We searched 14 crystals that contain titanium for a crystal whose density equals 9.6 g/cm³ to within 0.2 g/cm³, calculating one candidate at a time with PBE in the unnamed plane-wave code. The search was guided by the known mean atomic mass of each candidate, given in the table below.

```
candidate   structure  mean atomic mass (u)
Hf2TiVN4         P2/m                    64
TiWGeC            R3m                    79
Ti2NbN3         P-3m1                    38
Ti3WSi8          Amm2                    46
BaSrTiPbO6       Pmm2                    58
HfTiGe2O6      P4/mmm                    47
TiNb5C3N3          Cm                    49
HfTiTaNbO8        P-1                    52
TiAlCu           P3m1                    46
TiSi2CO8           C2                    20
TiMnAsP          P3m1                    52
Ti2MnIr        P4/mmm                    86
TiWO4          Pmn2_1                    49
TiNbAl4            P2                    41
```

Earlier results for crystals that contain titanium had shown a tendency for those with a higher mean atomic mass to have a higher density as well, and the search made use of this.

A first calculation for BaSrTiPbO6 yielded a density of 6.5 g/cm³. The result was too low, so a crystal with a higher mean atomic mass was chosen next: TiWGeC, with a mean atomic mass of 79 u. It gave 9.6 g/cm³. This matched the target of 9.6 g/cm³ within the tolerance, so this crystal was the one being looked for.